The question was at which strain along [110] under uniaxial stress the transverse strain of ReTeS (F-43m) reaches 0.343 %, to within 0.070 %. I've tried to answer it with r2SCAN calculations in the unnamed code. The calculations can only be run at -3, -1.5, +1.5 and +3 %.

Starting at +3 %, I obtained −0.722 %.

Because a crystal that is stretched in one direction usually shrinks across it, a value that is too low tells you which side of the range to search. I therefore went to −1.5 % and got 0.361 %.

That falls within the tolerance, so no further runs were needed.